## Picking a crystal by band gap among crystals of space group P1

We search 10 crystals of space group P1 for a band gap of 1.41 eV, within 0.10 eV, using PBE calculations in VASP, one candidate after another. For every candidate, the mean atomic mass is already available:

```
candidate	mean atomic mass (u)
NiRuSiGe	65.12
ScAl2Ga2N5	30.84
Mg4SiGe2SnN8	31.33
Si10GeSnC8	28.41
ScAl5WO12	29.25
AlGa2In3AsP5	61.72
Sc2AlIn3N6	45.45
Ta5NbC2N	115.08
Al3In3AsP5	54.60
Mg3In3SiGe	64.76
```

Earlier results for crystals of space group P1 show that those with a higher mean atomic mass mostly have a smaller band gap, and this guides the choice.

We start with ScAl5WO12. Its band gap comes out as 2.96 eV. Since the result is too high, we pick a crystal with a higher mean atomic mass, namely NiRuSiGe (65.12 u), and get 0.00 eV. Next, a linear estimate from the last two results gives a mean atomic mass of about 48.03 u, so Sc2AlIn3N6 (45.45 u) is calculated. It gives 1.67 eV. Taking a straight line through the last two points, the target falls at a mean atomic mass of about 48.51 u. Nearest among the rest is Al3In3AsP5 at 54.60 u, giving 1.41 eV. Here the search ends, since this is the crystal we wanted.